Matching a set transverse speed of sound within crystals that contain zinc

Which of the 12 crystals that contain zinc reaches a transverse speed of sound of 2.179 km/s, within 0.030 km/s, follows from calculations with Stillinger-Weber in LAMMPS, run for one candidate at a time.

The table below lists the volume per atom for each candidate, taken from earlier calculations.

```
candidate      structure  volume per atom (Å³)
ZnCd2Se3            Imm2                 25.94
Zn4TeSeS2           Amm2                 22.91
Zn6Cd2SeS7          P3m1                 21.32
Zn7Se2S5           I-4m2                 20.74
Zn2CdHgTe2Se2         Pc                 28.15
ZnSe              P6_3mc                 22.77
Zn3CdTe3Se           R3m                 28.22
Zn4CdTe2S3           R3m                 24.22
Zn8Se3S5            P3m1                 21.01
ZnCd4Te4Se           R3m                 31.47
Zn3HgTe2Se2         Pmm2                 26.78
Zn3Cd2Te2Se3         R3m                 26.80
```

Among crystals that contain zinc, a larger volume per atom mostly goes with a lower transverse speed of sound, according to earlier results. The search uses this to choose candidates.

The first result, for ZnSe, is 2.267 km/s.

Since the value lies above the target, the search picks Zn4CdTe2S3, whose volume per atom of 24.22 Å³ is larger. It gives 2.689 km/s.

Against the rule of thumb, Zn4CdTe2S3 lands further from the target. The volume per atom is not all that counts. Since the value lies above the target, the search picks ZnCd4Te4Se, whose volume per atom of 31.47 Å³ is larger. It gives 1.929 km/s.

A linear estimate from the last two results places the target near a volume per atom of 29.09 Å³. The closest candidate left is Zn3CdTe3Se, at 28.22 Å³, which yields 2.109 km/s.

A straight line through the last two results puts the target at a volume per atom of about 26.96 Å³. Among the remaining candidates, Zn3Cd2Te2Se3 comes nearest (26.80 Å³) and gives 2.162 km/s.

This crystal meets the target of 2.179 km/s, so no further candidate follows.